At which thickness of a film with (010) faces does the mean nearest-neighbour distance of WMo (Cmmm) reach 2.7106 Å, within 0.0060 Å? This is answered with PBE calculations in Quantum ESPRESSO. Runs are available only at 4.5, 9, 13.5 and 18 Å.

Run 1 at 4.5 Å yields 2.5869 Å. The first run used the setting at one end of the range, and its value came out too low. That leaves only the settings on one side, so 9 Å is tried next. It gives 2.6795 Å. Not far enough yet. Continuing in the same direction to 18 Å: 2.7087 Å. The target is 2.7106 Å, and this result is within tolerance. The search ends after three runs.

Runs, in order of execution:

```
thickness (Å)  mean nearest-neighbour distance (Å)
4.5                                         2.5869
9                                           2.6795
18                                          2.7087
```